Finding the right density among crystals of space group P4/mmm

We search 12 crystals of space group P4/mmm for a density of 4.686 g/cm³, within 0.200 g/cm³, calculating one candidate after another with SevenNet-0 as implemented in SevenNet.

We already know the mean atomic mass of each candidate, collected in the table below.

```
candidate   mean atomic mass (u)
Cd2TeSe                    107.8
KSrZr2O6                    40.5
Ti2SnPbO6                   51.8
ZnAlFe2Co4                  55.0
NaPbO2                      65.5
KScHf2O6                    53.7
TiVN2                       31.7
Ba2ZrHfS6                   73.7
Mn2FePt9                   160.1
RbMgCuF4                    35.6
CoNi                        58.8
AlNi6Ru                     60.0
```

Earlier work on crystals of space group P4/mmm suggests a helpful rule for them: where the mean atomic mass is higher, the density is mostly higher as well. This guides the choice.

1. We begin with KScHf2O6, whose density comes out as 6.586 g/cm³.
2. That is too high, so we turn to a crystal with a lower mean atomic mass: RbMgCuF4, whose mean atomic mass is 35.6 u. It gives 3.547 g/cm³.
3. A straight line through the last two results puts the target at a mean atomic mass of about 42.4 u. Of the remaining candidates, KSrZr2O6 (40.5 u) comes closest, and it gives 4.489 g/cm³.

This is the crystal we were looking for, so the search stops here.